We calculate the Drude plasma energy of 12 crystals that contain tungsten one after another, with r2SCAN in the unnamed code, until one lands within 0.2 eV of 5.5 eV.

Earlier calculations give the volume per atom of each candidate:

| candidate | structure | volume per atom (Å³) |
|---|---|---|
| CoNiW2 | Pmmm | 13.0 |
| TaNbW2 | F-43m | 16.8 |
| TiW | Cmmm | 16.0 |
| TaWC | P3m1 | 13.1 |
| AgIr2W | P4/mmm | 15.4 |
| NbW | CsCl type | 16.8 |
| VW2CN2 | Amm2 | 9.8 |
| Ta2WN3 | P-6 | 11.2 |
| WMo3 | P2/m | 15.7 |
| AgW3 | Cmmm | 16.2 |
| IrW | P4/mmm | 14.9 |
| TaNbW2 | Heusler | 16.8 |

Earlier results for crystals that contain tungsten show a trend: the volumes per atom and Drude plasma energies mostly rise together. This trend steers the choice of the next candidate. The search begins with AgIr2W, whose Drude plasma energy is 7.2 eV. That is too high, so the next candidate has a smaller volume per atom: CoNiW2, at 13.0 Å³. It gives 5.5 eV. This is the crystal sought. The search takes two runs in all.